The question was which share of Ni replaced by Pd gave Co2Ni3Si10 (Immm) a density of 4.890 g/cm³, within 0.030 g/cm³. It was answered with calculations using PET-OMat-S in UPET. The set of settings at which runs could be made was restricted to 0, 33.3, 66.7 and 100 %.

A first calculation was made at 33.3 %. The result was 5.074 g/cm³.
Being too high, the first result alone did not indicate which way to move. A second run at 100 % gave 5.394 g/cm³.
The last step had gone the wrong way, so the next run was made at 0 %, on the other side. It gave 4.891 g/cm³.
This was within the tolerance of the target, and the search ended after three runs.